Calculations with PBE+D3(BJ) in VASP are used to find at which share of Cl replaced by Br the formation energy of HfTiCl8 (P2) comes to -1.80 eV/atom, within 0.01 eV/atom. Runs could be performed at 0, 12.5, 62.5, 75 and 100 % and at no other settings.

A first calculation at 12.5 % gives -1.76 eV/atom. The value exceeds the target, and with only one run the direction is unknown. A second run at 0 % gives -1.80 eV/atom. That result is within the tolerance, and no further runs were needed.